Which of the point defects in crystals that contain aluminium meets a target maximum gap near the Fermi level

This search looks for a maximum gap near the Fermi level of 2.663 eV, within 0.080 eV, among 9 point defects in crystals that contain aluminium, calculating one candidate at a time with PBEsol in the unnamed plane-wave code.

Earlier calculations give the distance to the site's neighbours of each candidate:

| candidate | crystal structure | defect | mean distance to neighbours (Å) |
|---|---|---|---|
| Al2Ga3As5 | R3m | Sb-doped, cell of 40 atoms | 2.58 |
| LaAlO3 | R-3c | 7.14% Pb | 2.19 |
| Al4SeC2S | I-4 | Cl-doped, cell of 64 atoms | 2.56 |
| Al4Ga3AsP6 | R3m | Pb-doped, cell of 42 atoms | 2.66 |
| LiZrAlPd | F-43m | Y-doped, cell of 32 atoms | 2.79 |
| AlGaAsP | Pm | Sb-doped, cell of 48 atoms | 2.59 |
| YAlO3 | Pnma | Sn-doped, cell of 40 atoms | 2.15 |
| ScAlBi2O6 | R3 | Ge-doped, cell of 30 atoms | 2.19 |
| Al2Ga4AsP5 | Pmm2 | 6.25% Cd | 2.50 |

For point defects in crystals that contain aluminium, earlier results show distance to the site's neighbours and maximum gap near the Fermi level mostly moving in opposite directions. A larger distance to the site's neighbours therefore points to a smaller maximum gap near the Fermi level.

1. First calculated is Y-doped LiZrAlPd: 0.811 eV.
2. The value falls short of the target, which points to a smaller distance to the site's neighbours. Al2Ga4AsP5 with 6.25% Cd, with 2.50 Å, gives 1.219 eV.
3. This is too low, so the next candidate has a smaller distance to the site's neighbours: LaAlO3 with 7.14% Pb, at 2.19 Å. It gives 2.607 eV.

This crystal fits the target, and no further candidates are needed.